Films with (11-20) faces: locating a crystal with a prescribed surface energy

We searched 10 films with (11-20) faces for a crystal whose surface energy equals 0.669 J/m² to within 0.050 J/m², calculating one candidate at a time with MACE-MPA-0+D3(BJ) in MACE 0.3.16.

The mean nearest-neighbour distance of each candidate, known from earlier calculations, is listed below.

| candidate | crystal structure | film | mean nearest-neighbour distance (Å) |
|---|---|---|---|
| ScAlN2(11-20) | R-3m | 7.6 Å | 2.0150 |
| HfSiC2(11-20) | R3m | 5.0 Å | 1.8942 |
| MgTiO3(11-20) | R3c | 10.1 Å | 1.8861 |
| InGaZnO4(11-20) | R3m | 6.7 Å | 1.9609 |
| Ga4CdSb4S(11-20) | R3m | 4.3 Å | 2.5498 |
| AlP(11-20) | wurtzite | 3.9 Å | 2.2882 |
| Al3P2N(11-20) | P3m1 | 5.4 Å | 2.0830 |
| MgTe(11-20) | wurtzite | 20.5 Å | 2.7589 |
| CdSiN2(11-20) | R3m | 7.9 Å | 1.8336 |
| GaBP2(11-20) | R3m | 7.0 Å | 2.0298 |

For films with (11-20) faces, previous results indicated that a larger mean nearest-neighbour distance was mostly accompanied by a lower surface energy. This trend was used to choose the next candidate. Starting with ScAlN2(11-20), we obtained 3.128 J/m². The result was too high, so a crystal with a larger mean nearest-neighbour distance was chosen next: MgTe(11-20), with a mean nearest-neighbour distance of 2.7589 Å. It gave 0.455 J/m². Since the value fell short of the target, the next candidate had a smaller mean nearest-neighbour distance. This was Ga4CdSb4S(11-20) (2.5498 Å), which gave 0.537 J/m². Fitting a straight line to the last two points gave a mean nearest-neighbour distance of roughly 2.2132 Å for the target. The candidate nearest to this, AlP(11-20) (2.2882 Å), gave 0.951 J/m². No further candidate was calculated. Taken together, the results and the search rule indicated mean nearest-neighbour distance between 2.2882 Å and 2.5498 Å for the wanted crystal, yet no untried candidate had a value there. Of all the results, that of Ga4CdSb4S(11-20) came closest, with 0.537 J/m².